Finding a crystal with a chosen electron affinity among sheets that contain tellurium

There are 9 sheets that contain tellurium to choose from. We look for one with an electron affinity of 4.23 eV, within 0.03 eV. The electron affinity is calculated with r2SCAN+D4 in VASP, one candidate at a time. The atomic positions and cells had already been relaxed with PBE+D3(BJ).

We start from known values. The table shows the band gap of each candidate, taken from earlier calculations.

| candidate | form | band gap (eV) |
|---|---|---|
| Bi2Sb4Te3Se6 | 2 layers | 0.702 |
| Bi4Te3S3 | single layer | 0.723 |
| InBiTeSe2 | single layer | 0.714 |
| BiSbTe3 | single layer | 1.090 |
| BiSbTeSe2 | single layer | 1.187 |
| Bi4Te5Se | 2 layers | 0.725 |
| Ga5InTe6 | 2 layers | 1.470 |
| In3TeSeS | single layer | 1.963 |
| BiSb3Te4Se2 | single layer | 0.930 |

Earlier results for sheets that contain tellurium show a trend. Those with a larger band gap mostly have a smaller electron affinity. We use this to choose the next candidate. The first candidate is Bi4Te3S3. Its electron affinity comes out as 4.94 eV. This is too high. So we pick a crystal with a larger band gap: BiSbTeSe2, with 1.187 eV. It gives 4.58 eV. Too high. We move to a larger band gap and choose Ga5InTe6 (1.470 eV). The result is 3.64 eV. Look at the range of band gap that the search points to. It runs from 1.187 eV to 1.470 eV. This range follows from the results so far and from the rule that guided the search. None of the remaining candidates lies in it. Of all crystals tried in the three runs, BiSbTeSe2 came nearest, at 4.58 eV. So the search ends without finding the wanted crystal.